Among 11 films with (10-10) faces that contain tellurium, a crystal with a band gap within 0.08 eV of 1.98 eV is sought. Each candidate is calculated in turn with r2SCAN, using the unnamed code. The mean nearest-neighbour distance of each candidate, known from earlier calculations, is listed below.

| candidate | crystal structure | film | mean nearest-neighbour distance (Å) |
|---|---|---|---|
| Zn3Cd3TeSe3S2(10-10) | P31m | 18.9 Å | 2.438 |
| Pd3Te4S2(10-10) | – | 11 Å, S at the surface | 2.558 |
| MgTe(10-10) | NiAs type | 7.2 Å | 2.918 |
| PdTe2(10-10) | – | 11 Å, Te at the surface | 2.671 |
| AuPd2Te6(10-10) | P-31m | 12.3 Å | 2.647 |
| CdTe(10-10) | wurtzite | 8.1 Å | 2.767 |
| Mg2TeS(10-10) | – | 7 Å, S at the surface | 2.753 |
| RhTe2(10-10) | CdI2 type | 10.2 Å | 2.589 |
| TlBiTe2(10-10) | R-3m | 7.9 Å | 3.014 |
| Mg2TeSe(10-10) | – | 7 Å, Se at the surface | 2.812 |
| Pd2Te3(10-10) | R-3 | 8.1 Å | 2.620 |

Among films with (10-10) faces that contain tellurium, a larger mean nearest-neighbour distance has mostly gone with a larger band gap in earlier results, and the search uses this as a guide. Starting with AuPd2Te6(10-10), the result is 0.00 eV. Being below the target, this calls for a larger mean nearest-neighbour distance. MgTe(10-10), at 2.918 Å, gives 2.01 eV. With a result inside the tolerance, this is the crystal sought, found after two runs.